Which biaxial strain in the (100) plane gives the target volume per atom for YScInN3 (I4mm)

Using VASP 6.6.1 with SCAN, I looked for the biaxial strain in the (100) plane at which the volume per atom of YScInN3 (I4mm) came to 12.564 Å³, allowing a deviation of 0.030 Å³. Runs were possible at -3, -2, -1 and 0 % and at no other settings.

Starting at -1 %, I got 12.766 Å³. Since stretching a crystal usually gives it more volume and the current value was too high, the next run went to -2 %. That run gave 12.584 Å³. Since that was close enough to 12.564 Å³, no further runs were needed.